At which pressure does the minimum direct gap of TiWO5 (Pmn2_1) reach 1.704 eV, within 0.020 eV? We answer this with r2SCAN+SOC calculations in the unnamed code. The crystal structures had been relaxed with r2SCAN before these calculations. In this exercise, calculations are limited to 0, 5, 10 and 15 GPa.

The calculation at 0 GPa comes out at 2.122 eV.

With 10 GPa, the next run gives 1.714 eV. This is the only direction left, because the first run used the last setting at one end of the range and its value was too high. This lies within the tolerance of the target, so no further runs are needed.